We seek the strain along [100] under uniaxial stress that brings the volume per atom of AlGa2InAs4 (Pm) to 24.336 Å³, within 0.020 Å³, using PBEsol calculations in GPAW. Restriction: the setting is limited to -1.5, -0.75, 0, +0.75 and +1.5 %.

The first run is at 0 % and gives 24.206 Å³. Result so far: too low. Known relation: stretching a crystal usually gives it more volume. Next setting accordingly: +1.5 %. Value: 24.385 Å³. The last two runs, joined by a straight line, put the target near +1.09 %. Run at +0.75 %, the closest available: 24.295 Å³. No setting meets the target. The neighbouring settings +0.75 % and +1.5 % give results on either side of 24.336 Å³, but neither lies within the tolerance. The closer is +0.75 %, with 24.295 Å³. Linear interpolation between the two results reaches the target at about +1.09 %.

The runs, in order of execution:

| strain (%) | volume per atom (Å³) |
|---|---|
| 0 | 24.206 |
| 1.5 | 24.385 |
| 0.75 | 24.295 |